**Searching among films that contain oxygen for a target electron affinity**

Which of the 10 films that contain oxygen reaches an electron affinity of 4.9 eV, within 0.1 eV? The candidates are calculated in turn with PBE+D4, using CP2K 2026.2. Before the present calculations, all structures were relaxed with PBE.

Values of the band gap from earlier calculations are available for all candidates and are listed below.

| candidate | crystal structure | film | band gap (eV) |
|---|---|---|---|
| BiSbO4(010) | Cmmm | 7.4 Å | 1.6 |
| TeO3(11-20) | R-3c | 5.1 Å | 0.8 |
| ZnO(10-10) | wurtzite | 11.4 Å | 0.9 |
| MgO(001) | rock salt | 17.0 Å | 3.8 |
| NaAuO2(100) | C2/m | 8.9 Å | 0.9 |
| ZnHgO2(110) | Cmmm | 6.1 Å | 0.2 |
| Al2O3(10-11) | R-3c | 6.0 Å | 4.8 |
| LuInO3(100) | C2/m | 11.7 Å | 1.9 |
| Ga2O3(100) | C2/m | 12.1 Å | 2.0 |
| ZnCdO2(11-20) | P3m1 | 6.9 Å | 0.9 |

Among films that contain oxygen, a larger band gap has mostly been found together with a smaller electron affinity in earlier results. The search makes use of this.

1. Starting with ZnHgO2(110), the electron affinity is found to be 5.3 eV.
2. The value is above the target, which points to a larger band gap. Accordingly, TeO3(11-20) (band gap 0.8 eV) is calculated and gives 8.0 eV.
3. For TeO3(11-20), the value moved away from the target, contrary to the rule of thumb. Evidently the band gap does not decide the outcome alone, and the search goes on. Since the value lies above the target, Al2O3(10-11) follows, with its larger band gap of 4.8 eV. It yields 3.3 eV.
4. From the last two results, a linear estimate places the target near a band gap of 3.4 eV. MgO(001), with 3.8 eV, is the nearest candidate left and gives 1.4 eV.
5. This departs from the rule of thumb: MgO(001) lies further from the target. The band gap is thus not the only factor, and the search proceeds. Since the value lies below the target, ZnO(10-10) follows, with its smaller band gap of 0.9 eV. It yields 5.0 eV.

The result for ZnO(10-10), 5.0 eV, is close enough to the target, and the search is complete.